Calculations with PBEsol in VASP 6.6.1 are used to determine the pressure at which the lattice parameter a of Sb2S (Cmce) equals 3.70 Å, within 0.01 Å. Runs can be performed at 0, 2, 4 and 6 GPa, and at no other setting.

Run 1 is made at 6 GPa and gives 3.66 Å. It is known that pressure usually shortens the lattice parameters. As the value was too low, the search moved to 2 GPa, and the result was 3.79 Å. Linear estimation from the last two runs places the target near 4.8 GPa. The closest available setting, 4 GPa, gives 3.73 Å. Neither 4 GPa nor 6 GPa gives a result within the tolerance of the target value, although the target of 3.70 Å lies between their results and no setting lies between them. The best available result is 3.73 Å, at 4 GPa. By linear interpolation, the target would be reached near 4.9 GPa.